**Searching among crystals that contain selenium for a given band gap**

One of 9 crystals that contain selenium is wanted whose band gap is 1.2 eV within 0.1 eV. The band gap comes from LDA runs in FLEUR, one crystal per run. Before the property calculations, each structure was relaxed with PBEsol. The candidates and their known mean atomic mass:

| candidate | structure | mean atomic mass (u) |
|---|---|---|
| Pb2TeSe | P4/mmm | 155 |
| Sn6SeS5 | P-3m1 | 79 |
| AlAgSe2 | I-42d | 73 |
| MgCdSeS | P3m1 | 62 |
| RbScSe2 | R-3m | 72 |
| Ca2SeS | P4/mmm | 48 |
| Sn2SeS | Pmm2 | 87 |
| MgSe | NiAs type | 52 |
| Zn4PbSe5 | R3m | 86 |

Guide for the choice: in earlier results for crystals that contain selenium, the band gap was mostly smaller where the mean atomic mass was higher.

The calculation for Zn4PbSe5, the first candidate, yields 0.6 eV.

The result is below the target. We move to a lower mean atomic mass and take RbScSe2 (72 u), which gives 1.2 eV.

This crystal is the one sought, and the search ends here.